This search determines the biaxial strain in the (0001) plane that gives AlN (wurtzite) a band gap of 3.91 eV within 0.02 eV. Each run is a PBE calculation in VASP 6.6.1. No runs can be made at settings other than -0.75, 0, +0.75 and +1.5 %.

The first run, at 0 %, gives 4.06 eV. The value is too high. A single run gives no direction, so a second run follows at +1.5 %, giving 3.76 eV.

The last two runs define a straight line that meets the target at about +0.75 %. Running at the nearest available setting, +0.75 %, gives 3.91 eV. This is within the tolerance, and the search ends here.

Runs described in this section are collected below in the order they were carried out.

```
strain (%)  band gap (eV)
0                    4.06
1.5                  3.76
0.75                 3.91
```